Minimum direct gap of Si3Ge3N8 (Pm) as a function of biaxial strain in the (001) plane: locating a target value

The aim is to find the biaxial strain in the (001) plane at which the minimum direct gap of Si3Ge3N8 (Pm) reaches 3.760 eV, to within 0.010 eV. This is answered with r2SCAN calculations in VASP. Runs may be carried out at -1.5, -0.75, 0, +0.75 and +1.5 %, and at no other settings.

Run one is made at -1.5 % and gives 4.014 eV.

The first run was made at one end of the range of settings, and its value came out too high. Only settings on one side of it therefore remain, so -0.75 % was run next, giving 3.978 eV.

Still short of the target, though heading the right way, so the next run goes on to +0.75 %. The result is 3.852 eV.

A straight line through the last two runs reaches the target at about +1.85 %. The nearest available setting is +1.5 %, which gives 3.764 eV.

This falls within tolerance, so the search is complete after four runs.